### Pressure needed to reach a target lattice parameter a for Li2O (antifluorite)

Goal: find the pressure at which Li2O (antifluorite) has a lattice parameter a of 4.5639 Å within 0.0100 Å, using PBEsol calculations in VASP 6.6.1. At settings other than 0, 3, 6 and 9 GPa, no runs can be done.

The search begins at 3 GPa, with a result of 4.5349 Å.

It is known that pressure usually shortens the lattice parameters. With the current value too low, that points to 0 GPa, and the run there gives 4.5855 Å.

No setting meets the tolerance. The neighbouring settings 0 GPa and 3 GPa bracket the target of 4.5639 Å, but neither result lies close enough. Closest is 0 GPa, at 4.5855 Å. A straight line between the two results reaches the target at about 1.3 GPa.